Among 9 crystals that contain hafnium, we look for one whose effective electron mass equals 0.329 mₑ, within 0.040 mₑ, calculating one candidate after another with LDA in SIESTA 5.4.2. A relaxation with PBEsol precedes these calculations and supplies the crystal structures.

The table below collects the band gap of the candidates from earlier calculations.

```
candidate   structure  band gap (eV)
Ba2CaHf3O9       Cmmm            3.4
HfSiGe2O8        Pmmm            1.3
HfO2           P2_1/c            3.8
ZrHf3O8         P-42m            4.3
BaSrHf2O6        Cmmm            3.5
Ba2HfTiO6        Amm2            2.7
HfSi3Ge2N8         Cm            1.4
Hf2Si3GeN8         Cm            1.8
BaSc2HfO6      Pmc2_1            3.4
```

The choice follows a trend in earlier results for crystals that contain hafnium: where the band gap is larger, the effective electron mass is mostly larger as well. We start with Hf2Si3GeN8, which gives 0.380 mₑ. Too high, so we turn to HfSi3Ge2N8, whose band gap of 1.4 eV is smaller. It gives 0.380 mₑ. Since the value is too high, the next choice is HfSiGe2O8, with a smaller band gap of 1.3 eV. The calculation returns 0.340 mₑ. The search therefore ends with this crystal as the one sought.